The question for this part of the work was which of 13 crystals of space group P4/mmm reaches a maximum zone-centre phonon frequency without LO shift of 174.9 cm⁻¹, within 30.0 cm⁻¹. We answered it with PBE calculations in VASP, one candidate after another. The bulk modulus of each candidate is known from earlier calculations and is listed in the table below.

```
candidate  bulk modulus (GPa)
ZrGe2SnO6              156.12
ZrAlC2                 187.80
TaRuC2                 312.45
RbNaTa2O6              188.66
Ga2Co                  113.21
MgSnS2                  59.91
MnPd                   133.86
TaCrC2                 270.61
FePt                   204.08
Na2BrCl                 21.57
Li5InP                  27.67
LuInN2                 166.29
Ca2ZrTiO6              164.28
```

Within crystals of space group P4/mmm, earlier results show the bulk modulus and the maximum zone-centre phonon frequency without LO shift rising together for the most part, with a higher bulk modulus mostly meaning a higher maximum zone-centre phonon frequency without LO shift, and this informed the order of the search.

1. We began with ZrGe2SnO6 and obtained a maximum zone-centre phonon frequency without LO shift of 819.3 cm⁻¹.
2. With the value above the target, we moved to Na2BrCl, whose bulk modulus of 21.57 GPa is lower, and found 169.2 cm⁻¹.

That matches the target of 174.9 cm⁻¹, and the search was complete.